**Minimum direct gap across films with (100) faces: search for a target value**

Candidates come from a set of 14 films with (100) faces, and r2SCAN+rVV10 calculations in the unnamed plane-wave code give the minimum direct gap of each in turn until one reaches 3.14 eV, within 0.20 eV. The table below collects the mean nearest-neighbour distance of the candidates from earlier calculations.

```
candidate	crystal structure	film	mean nearest-neighbour distance (Å)
Cu2GeSe2S(100)	Cmc2_1	5.8 Å	2.275
BiVO4(100)	P4/nbm	8.4 Å	1.827
TiGeO4(100)	Cmmm	6.4 Å	1.821
Li3PS4(100)	I-42m	13.9 Å	2.165
ZrTiO4(100)	Pmma	9.7 Å	1.940
Al4GaP5(100)	Imm2	7.8 Å	2.328
InAgS2(100)	Pna2_1	10.5 Å	2.436
Ga3As2P(100)	I-4m2	4.0 Å	2.336
ThHfSi2O8(100)	I-4m2	6.9 Å	1.726
Ca2SnO4(100)	Pbam	11.5 Å	2.125
ZrO2(100)	Pca2_1	13.3 Å	2.020
Sr3SiO(100)	Pnma	10.6 Å	2.631
Sr2Ca2BiSbO(100)	I4mm	9.5 Å	2.723
Pb7SeS6(100)	C2/m	8.6 Å	2.724
```

The choice follows a trend in earlier results for films with (100) faces: where the mean nearest-neighbour distance is larger, the minimum direct gap is mostly smaller.

For the first candidate, Pb7SeS6(100), the calculation yields a minimum direct gap of 0.92 eV.

Since the value is too low, the next choice is Li3PS4(100), with a smaller mean nearest-neighbour distance of 2.165 Å. The calculation returns 2.52 eV.

Joining the last two results by a straight line gives a mean nearest-neighbour distance of roughly 1.948 Å. We take ZrTiO4(100) (1.940 Å), the nearest candidate left, and obtain 3.10 eV.

This crystal matches the target of 3.14 eV, so no further candidate is needed.